Locating a wanted mean nearest-neighbour distance among crystals that contain silicon

Among 9 crystals that contain silicon, one with a mean nearest-neighbour distance of 2.3599 Å within 0.0200 Å is the goal. We compute the mean nearest-neighbour distance candidate by candidate with PBEsol in GPAW. Each candidate's mean atomic mass is known in advance, as the following table shows.

| candidate | structure | mean atomic mass (u) |
|---|---|---|
| Co3NiSi8 | C2/m | 38 |
| NbWSi4 | Cmmm | 65 |
| ZrMoSi4 | P2 | 50 |
| ZrSiSnC | Pmn2_1 | 63 |
| SiGe2 | I4/mmm | 58 |
| BaSi | Cmcm | 83 |
| Zr2CuAgSi4 | P-4m2 | 58 |
| NiPtMo2Si4 | Pm | 70 |
| SiPb3 | P-6m2 | 162 |

For crystals that contain silicon, earlier results link a higher mean atomic mass to a larger mean nearest-neighbour distance in most cases, and the search relies on this link. First in line is SiPb3, with a calculated mean nearest-neighbour distance of 3.0113 Å. To bring the result down, the next candidate is NiPtMo2Si4, whose mean atomic mass of 70 u is lower. It gives 2.3314 Å. Since the value is too low, the search moves to BaSi, whose mean atomic mass is higher at 83 u. Its result is 2.9202 Å. No untried candidate has a mean atomic mass between 70 u and 83 u, the range in which the results so far and the guiding rule place the wanted crystal. The search therefore ends here, after three runs. It comes closest to the target of 2.3599 Å with NiPtMo2Si4, at 2.3314 Å.